## Searching elemental crystals for a crystal with the wanted minimum optical phonon frequency

Which of 9 elemental crystals has a minimum optical phonon frequency of 28.80 cm⁻¹, to within 2.00 cm⁻¹? I answer it with EAM in LAMMPS, one candidate after another. Earlier calculations give the volume per atom for each candidate, listed below.

| candidate | volume per atom (Å³) |
|---|---|
| Ni (P6_3/mmc) | 10.836 |
| Co (hcp) | 11.141 |
| Re (P6_3/mmc) | 14.750 |
| Pd (P6_3/mmc) | 14.774 |
| Au (P6_3/mmc) | 17.007 |
| Cu (P6_3/mmc) | 11.900 |
| Pb (hcp) | 30.432 |
| Pd (hcp) | 14.825 |
| Au (R-3m) | 17.015 |

Among elemental crystals, a larger volume per atom mostly goes with a lower minimum optical phonon frequency, according to earlier results. That guides which candidate I try. The first candidate is Pd (P6_3/mmc), with a minimum optical phonon frequency of 58.88 cm⁻¹. Since the result lies above the target, I pick Au (P6_3/mmc), whose volume per atom is larger at 17.007 Å³. It gives 34.07 cm⁻¹. A linear estimate places the target at a volume per atom near 17.481 Å³. Among the remaining crystals, Au (R-3m) with 17.015 Å³ is closest. It gives 40.98 cm⁻¹. Against the rule of thumb, Au (R-3m) takes me further from the target. Clearly more than the volume per atom matters. Since the result lies above the target, I pick Pb, whose volume per atom is larger at 30.432 Å³. It gives 27.55 cm⁻¹. It falls within the tolerance, so this crystal is the one, found after four runs.